The aim is the biaxial strain in the (0001) plane at which HfTiSn3Se5S5 (P3m1) has a mean nearest-neighbour distance of 2.594 Å, within 0.001 Å. Runs with PBE+D3(BJ) in VASP are used to find it. Runs are available only at -2.25, -1.5, -0.75 and 0 %.

At -2.25 %, the first result is 2.581 Å.

So far the value was too low. The next setting, -0.75 %, lies on the side indicated by the fact that stretching a crystal usually moves its atoms apart. Its result was 2.594 Å.

This lies within the tolerance of the target, so the search ends.